AlSb (wurtzite): lattice parameter c as a function of share of Al replaced by Ge

The question addressed was at what share of Al replaced by Ge the lattice parameter c of AlSb (wurtzite) would be 7.175 Å, with a tolerance of 0.020 Å. It was answered by a series of PBE calculations in VASP. Runs were possible only at the following settings: 0, 5.56, 12.5 and 25 %.

The search began at 25 %, where the result was 7.101 Å.

Because the opening run sat at an extreme of the range and its result fell short of the target, the search continued from the one side left open. Setting 12.5 % was tried next and yielded 7.224 Å.

The search therefore found no suitable setting. Of the two neighbouring settings 12.5 % and 25 %, whose results lay on either side of the target of 7.175 Å, 12.5 % was closer, with 7.224 Å. Linear interpolation gave an estimate of about 17.5 %.